You wanted to know at which biaxial strain in the (001) plane SiSn (C2/c) has a strain normal to the plane of 0.412 %, to within 0.090 %. I ran r2SCAN in VASP 6.6.1 at several settings to find out. Runs are possible at -1, -0.5, +0.5 and +1 % and at no setting in between.

First I tried +0.5 % and got −0.436 %.

With the current value too low, and given that a crystal that is stretched in a plane usually gets thinner across it, the sensible next step was −0.5 %. It produced 0.427 %. With that, the target of 0.412 % is met within the tolerance, and the search is done.